**Searching over the strain along [001] under uniaxial stress for a wanted Fermi velocity in Ir (fcc)**

We look for the strain along [001] under uniaxial stress that brings the Fermi velocity of Ir (fcc) to 7.15 ×10⁵ m/s (tolerance 0.02 ×10⁵ m/s), calculating with PBEsol+SOC in VASP 6.6.1. Only a fixed set of settings can be run here: 0, +1.2, +2.4 and +3.6 %.

The first run, at 0 %, gives 7.37 ×10⁵ m/s. Too high on the first run, at the edge of the range. Only one direction is left to search. With +1.2 %, the result is 7.31 ×10⁵ m/s.

A linear estimate from the last two points puts the target near +4.4 %. We run the closest available setting, +3.6 %, and get 7.10 ×10⁵ m/s. The target is crossed somewhere between +1.2 % and +3.6 %, so we try +2.4 %. The result is 7.22 ×10⁵ m/s. Between +2.4 % and +3.6 % there are no other settings, and the target of 7.15 ×10⁵ m/s lies between their results. Neither result is within the tolerance, so no setting fits. The best we have is +3.6 %, giving 7.10 ×10⁵ m/s. A linear estimate places the target near +3.1 %.